Which of 10 films with (11-20) faces has an electron affinity of 3.746 eV (tolerance 0.040 eV)? Candidates are evaluated sequentially with WC in GPAW 26.7.0. The calculations used structures relaxed at the PBE level.

Previously calculated band gaps for all candidates are as follows.

```
candidate        crystal structure    film  band gap (eV)
Al3SbAs2(11-20)               P3m1   8.3 Å          0.932
ZnTe(11-20)               wurtzite   4.4 Å          2.689
CsRbH2(11-20)                 R-3m  11.0 Å          2.022
LiNbO3(11-20)                  R3c  10.4 Å          3.104
AlInBiSb(11-20)                R3m   9.2 Å          0.635
MgZnO2(11-20)                  R3m   8.2 Å          1.854
AlGaSbP(11-20)                 R3m   8.3 Å          0.954
LiTaO3(11-20)                  R3c  10.4 Å          3.399
PbSb2O6(11-20)               P-31m  10.8 Å          2.180
Ga3AlN4(11-20)                P3m1   8.0 Å          1.810
```

Earlier results for films with (11-20) faces show that a larger band gap mostly accompanies a smaller electron affinity. This trend guides the choice of candidates.

The first candidate, CsRbH2(11-20), gives an electron affinity of 0.984 eV.

The value falls short of the target. AlInBiSb(11-20), whose band gap is smaller at 0.635 eV, is calculated next. It gives 3.916 eV.

Linear estimate: band gap of about 0.715 eV. Among the remaining candidates, Al3SbAs2(11-20) (0.932 eV) is nearest and yields 4.080 eV.

The rule of thumb fails for Al3SbAs2(11-20), showing that band gap is an incomplete guide. Further candidates are evaluated. The next candidate, Ga3AlN4(11-20), has a larger band gap of 1.810 eV, chosen because the last result was too high. Its result is 3.991 eV.

The next candidate, MgZnO2(11-20), has a larger band gap of 1.854 eV, chosen because the last result was too high. Its result is 3.753 eV.

As this result lies within tolerance of the target value, this crystal is the one sought.